Among 10 crystals of three elements, one with a minimum direct gap of 1.7 eV (within 0.2 eV) is sought. Candidates are calculated one after the other with r2SCAN+D3(BJ) in VASP 6.6.1. Structural relaxation was done separately with PBEsol, and the relaxed structures were used as input. For each candidate, the mean atomic mass is already available:

| candidate | structure | mean atomic mass (u) |
|---|---|---|
| Al3Sb2As | I-4m2 | 66.56 |
| MgZnTe2 | Cm | 86.22 |
| K5Br2Cl3 | Immm | 46.16 |
| NaSnN | P6_3mc | 51.90 |
| K6I3N | Fm-3m | 62.93 |
| Ge2CO6 | C222 | 28.14 |
| ZnCd5O6 | P-3m1 | 60.29 |
| SrCaO2 | Pnma | 39.92 |
| SiGeO4 | P6_3mc | 27.45 |
| Li4SiO4 | Cmcm | 13.32 |

Among crystals of three elements, minimum direct gap mostly falls as mean atomic mass rises according to earlier results. This trend was used to pick the next candidate.

Starting with SrCaO2, a value of 3.7 eV is found.

The value is too high. A candidate with a higher mean atomic mass, ZnCd5O6 at 60.29 u, was calculated next and yields 0.2 eV.

From a straight line through the two most recent results, a mean atomic mass of about 51.56 u is expected to meet the target. NaSnN, with 51.90 u, is nearest among those left and yields 1.8 eV.

A value of 1.8 eV is found for NaSnN, which meets the target. Three runs were made.